### Which of the point defects in crystals that contain arsenic has the wanted change in volume per atom?

In this part we want to find which of 10 point defects in crystals that contain arsenic has a change in volume per atom of 1.273 %, within 0.090 %. The change in volume per atom is calculated for one candidate at a time with SevenNet-0 in SevenNet. Earlier calculations give us the distance to the site's neighbours of each candidate, listed in the following table.

```json
[
  {"candidate": "Zr2Fe2AsI", "crystal structure": "R3m", "defect": "Pb-doped, cell of 24 atoms", "mean distance to neighbours (Å)": 2.8843},
  {"candidate": "Ga2InAs3", "crystal structure": "Imm2", "defect": "Si-doped, cell of 30 atoms", "mean distance to neighbours (Å)": 2.4858},
  {"candidate": "Ba2ZnAsN", "crystal structure": "P2_1/m", "defect": "In-doped, cell of 40 atoms", "mean distance to neighbours (Å)": 2.1930},
  {"candidate": "Al3As2P", "crystal structure": "P3m1", "defect": "Te-doped, +1.2% biaxial strain in the (0001) plane, cell of 24 atoms", "mean distance to neighbours (Å)": 2.6829},
  {"candidate": "AlGaSbAs", "crystal structure": "R3m", "defect": "Ge-doped, cell of 28 atoms", "mean distance to neighbours (Å)": 2.4944},
  {"candidate": "GaAs", "crystal structure": "Pa-3", "defect": "Si-doped, cell of 64 atoms", "mean distance to neighbours (Å)": 2.4503},
  {"candidate": "In5AsP4", "crystal structure": "R3m", "defect": "25% S", "mean distance to neighbours (Å)": 2.6698},
  {"candidate": "Al4GaAs5", "crystal structure": "Cm", "defect": "Pb-doped, cell of 50 atoms", "mean distance to neighbours (Å)": 2.7775},
  {"candidate": "FeAsS", "crystal structure": "P2_1/c", "defect": "Sn-doped, cell of 36 atoms", "mean distance to neighbours (Å)": 2.5229},
  {"candidate": "Ta2Nb2AsP3", "crystal structure": "C2", "defect": "8.33% Si", "mean distance to neighbours (Å)": 2.6093}
]
```

To pick candidates, we used a trend from earlier results for point defects in crystals that contain arsenic. There, a larger distance to the site's neighbours mostly comes with a larger change in volume per atom.

First we calculated In5AsP4 with 25% S: 1.854 %. The value is above the target, so we picked Sn-doped FeAsS, which has a smaller distance to the site's neighbours (2.5229 Å). Its result is 1.322 %. So the answer is Sn-doped FeAsS, with a value of 1.322 %. Getting there took two runs.